Target lattice parameter a of BeTe (NiAs type): scan over pressure

We searched for the pressure that brought the lattice parameter a of BeTe (NiAs type) to 3.58 Å, within 0.01 Å, using HSE06 calculations in VASP. Runs could be carried out only at 0, 5, 10 and 20 GPa.

The first run, at 0 GPa, gave 3.83 Å.

The next setting followed from physics: pressure usually shortens the lattice parameters. As the value was too high, we ran 5 GPa, which gave 3.75 Å.

A straight line through the last two runs reached the target at about 15.6 GPa. The nearest available setting was 20 GPa, which gave 3.58 Å.

That result was close enough to 3.58 Å, so the search stopped after three runs.

The following table records every run, in the sequence in which it was done.

\begin{tabular}{lr}
\hline
pressure (GPa) & a (Å) \\
\hline
0 & 3.83 \\
5 & 3.75 \\
20 & 3.58 \\
\hline
\end{tabular}